# Finding the pressure that gives Mg2Si (antifluorite) a chosen density

We want the density of Mg2Si (antifluorite) to come to 2.16 g/cm³, give or take 0.01 g/cm³, by changing the pressure. Each run is a calculation with PBEsol in Quantum ESPRESSO. Only the following settings are available for runs: 0, 1.5, 3 and 4.5 GPa.

At 0 GPa, the starting point, the result is 2.01 g/cm³. Our current result is too low. We know that pressure raises the density, and this tells us to move to 1.5 GPa. There the value is 2.07 g/cm³.

The last step went the right way but not far enough, so we go further, to 3 GPa. This gives 2.12 g/cm³. From a straight line through the last two points we estimate 4.2 GPa. The closest setting available is 4.5 GPa, giving 2.16 g/cm³. The value falls within the tolerance, so no further runs are needed. In all, the search took four runs.